At which biaxial strain in the (010) plane does the band gap of Mg2SiGeN4 (P2_1) equal 3.44 eV, within 0.01 eV? Calculations with PW91 in GPAW settle it. Before these calculations, the structures had been relaxed with PBEsol. Only -1, -0.5, 0, +0.5 and +1 % can be used. Other settings are not available for runs.

First run: at 0 %, the value is 3.52 eV.

That is too high. The direction is not yet known. A second run goes at -0.5 %. It gives 3.59 eV.

A linear estimate from the last two runs points to about +0.57 %. The closest setting that can be used is +0.5 %. The result there is 3.44 eV.

The result meets the target of 3.44 eV within the tolerance. The search stops after three runs.